We want the share of S replaced by Se that brings the lattice parameter c of GaIn3S6 (R3) to 17.644 Å, allowing 0.050 Å either way. Calculations with PBE in VASP settle this. Calculations are only available at the following settings: 0, 33.3, 50, 83.3 and 100 %.

To begin with, we calculate at 100 % and get 18.586 Å. A first run at the outermost setting gave a value that was too high. The only way to go from there is toward the other end, so we tried 50 % next and got 18.155 Å. The direction was right, the distance too short. A run further along at 0 % gives 17.609 Å. That is within the tolerance, so the search stops here.